Among 13 crystals of space group Amm2, we look for a minimum optical phonon frequency of 111.89 cm⁻¹, give or take 3.00 cm⁻¹. The candidates are calculated one after another using PET-OMat-S in UPET. Here is the bulk modulus of each candidate, as found in earlier calculations.

| candidate | bulk modulus (GPa) |
|---|---|
| CuAuPd4Sn2 | 132.7 |
| Zr3Ta3Sn4 | 126.9 |
| TiTaCo12W2 | 224.1 |
| Mn2Fe2Ni3Pt | 138.2 |
| Co4Ru2WMo | 254.8 |
| ZrHf2MoO8 | 175.4 |
| HfCo2WO8 | 50.1 |
| Al4AsP3 | 78.9 |
| La2AuPt | 74.9 |
| MnWB2 | 276.3 |
| TaNbMoP3 | 195.5 |
| Mg6AuSb | 41.1 |
| Al5CoNi3Ru | 166.7 |

In earlier results for crystals of space group Amm2, bulk modulus and minimum optical phonon frequency mostly rise together: a higher bulk modulus tends to mean a higher minimum optical phonon frequency. The search begins with MnWB2, which gives 202.03 cm⁻¹. Since the result is above the target, we pick a crystal with a lower bulk modulus, namely Zr3Ta3Sn4 (126.9 GPa). It gives 56.04 cm⁻¹. A straight line through the last two results puts the target at a bulk modulus of about 184.1 GPa. Of the crystals left, ZrHf2MoO8 comes nearest, at 175.4 GPa, and gives 88.60 cm⁻¹. From a straight line through the last two points, the target should sit at a bulk modulus of about 210.1 GPa. TiTaCo12W2, at 224.1 GPa, is the closest one left and gives 105.50 cm⁻¹. A linear estimate from the last two results points to a bulk modulus near 242.5 GPa. Among those left, Co4Ru2WMo is closest with 254.8 GPa, and its result is 112.11 cm⁻¹. That matches the target of 111.89 cm⁻¹, so this is the crystal we were looking for, found after five runs.